This search fixes the biaxial strain in the (010) plane for which GaIn4Sb4P (Cm) reaches a density of 5.566 g/cm³, give or take 0.010 g/cm³. Calculations: r2SCAN, VASP. The only settings we can calculate are -2, -1, 0, +1 and +2 %.

We start at 0 % and get 5.460 g/cm³.

The current value is too low. Because stretching a crystal usually lowers its density, the search continues with −1 % and gets 5.534 g/cm³.

We continue in the same direction, to −2 %, since the last step falls short. Result: 5.606 g/cm³.

No setting meets the target. The neighbouring settings −2 % and −1 % bracket 5.566 g/cm³, yet both miss the tolerance. −1 % comes closest at 5.534 g/cm³, and linear interpolation puts the target near −1.4 %.